We search for the pressure that gives K2Te (antifluorite) a volume per atom of 37.5 Å³ within 0.5 Å³. The volume per atom is calculated with CHGNet 0.3.0 in the chgnet package. Only the settings 0, 1, 2 and 4 GPa are available for calculation.

At 0 GPa, the first run yields 47.0 Å³. The last result was too high. The relevant physical fact is that pressure lowers the volume per atom. Accordingly, 1 GPa was chosen next. This run gave 43.9 Å³. A straight line through the last two runs reaches the target at about 3.1 GPa. The nearest available setting is 4 GPa, which gives 37.7 Å³. This result matches the target of 37.5 Å³ within the tolerance. The search ends here, after three runs.

Every run described above appears in the table below, listed in the order it was made.

```
pressure (GPa)  volume per atom (Å³)
0                               47.0
1                               43.9
4                               37.7
```